We look for the pressure that brings the density of NaZnSb (P4/nmm) to 5.162 g/cm³, allowing a deviation of 0.020 g/cm³. The runs are PBEsol calculations carried out in the unnamed plane-wave code. Here the available settings are 0, 1, 2 and 3 GPa, and results exist for no others.

The search opens with a run at 0 GPa, which gives 4.883 g/cm³. The result up to now is too low. It is known that pressure raises the density, so the setting should be changed in that sense, and we therefore try 2 GPa, obtaining 5.150 g/cm³. Since this lies within the tolerance of the target value, we stop here, having made two runs in total.